The question addressed was at what pressure the mean nearest-neighbour distance of Sr2ZnPdSi6 (Cm) would be 2.5935 Å, with a tolerance of 0.0070 Å. It was answered by a series of PBE calculations in GPAW. Runs were possible only at the following settings: 0, 5, 10, 15 and 20 GPa.

The first run, at 0 GPa, gave 2.6342 Å.

The current value was too high, and because pressure usually brings the atoms closer together, the search turned to the side this implied. At 10 GPa the result was 2.5518 Å.

The last two results, joined by a straight line, pointed to roughly 4.9 GPa. Since 5 GPa was the nearest available setting, the run was made there, giving 2.5893 Å.

The value was within the tolerance, so the search concluded after three runs.